## A target ionisation energy among films with (100) faces

This search goes through 12 films with (100) faces to find an ionisation energy of 4.980 eV, within 0.100 eV. One candidate is calculated at a time, using PBEsol in Quantum ESPRESSO 7.5.

The band gap of each candidate is known from earlier calculations:

```
candidate	crystal structure	film	band gap (eV)
MgHg2SeS2(100)	I-4m2	4.2 Å	1.46
MgZnO2(100)	Pmn2_1	9.8 Å	2.12
AlGaInAs3(100)	Imm2	10.3 Å	0.61
Si3Sn(100)	P2/m	17.1 Å, H-capped	0.24
TiO2(100)	P4_2/mnm	9.2 Å	2.47
BiSbSe3(100)	Pnma	11.6 Å	0.90
ZrO2(100)	C2/m	12.6 Å	4.31
MgCd4Se5(100)	I-4m2	8.6 Å	1.52
SiO2(100)	rutile	12.6 Å	4.69
La2AlGaO6(100)	I4/m	5.4 Å	3.32
Ba2PbAs2(100)	Cmc2_1	4.5 Å	1.14
LiCuBr2(100)	Pmn2_1	8.0 Å	2.08
```

Earlier results for films with (100) faces show that those with a larger band gap mostly have a higher ionisation energy. This guides the choice of the next candidate.

1. For a start, MgHg2SeS2(100) is taken. Its ionisation energy is 5.589 eV.
2. Since the value is too high, BiSbSe3(100) is chosen next for its smaller band gap, 0.90 eV. It gives 5.248 eV.
3. A straight line through the last two results reaches the target at a band gap near 0.46 eV. Next is AlGaInAs3(100), closest at 0.61 eV, which gives 4.956 eV.

The result meets the target value 4.980 eV. This crystal is the one sought, found after three runs.